# Locating the shear strain between [100] and [010] at which CdZnS2 (Cm) attains a target band gap

This study identifies, by calculation, the shear strain between [100] and [010] required for the band gap of CdZnS2 (Cm) to equal 1.514 eV within 0.004 eV. All runs use PBE as implemented in GPAW. All structures had been optimised with PBEsol before the present calculations. No settings other than 0, +1.8, +3.6 and +5.4 % were included in the calculations.

A first run is performed at 0 % and gives 1.564 eV.

The starting setting lay at the end of the available range and produced a value that was too high. Only settings on one side are thus admissible, and +3.6 %, tested next, gives 1.516 eV.

As this matches 1.514 eV within the tolerance, the procedure is complete after two runs.